For MnCuSb (I-4m2), I look for the strain along [001] under uniaxial stress that brings the transverse strain to −0.740 %, with a tolerance of 0.070 %. Each run is a PBEsol calculation in GPAW. The settings at which I am able to carry out runs are -2, -1, +1 and +2 %.

I begin at +1 %, which gives −0.369 %. My result is too high at this point. Since a crystal that is stretched in one direction usually shrinks across it, the next setting should be +2 %. It gives −0.729 %. This result, −0.729 % at +2 %, is within the tolerance, so the search ends after two runs.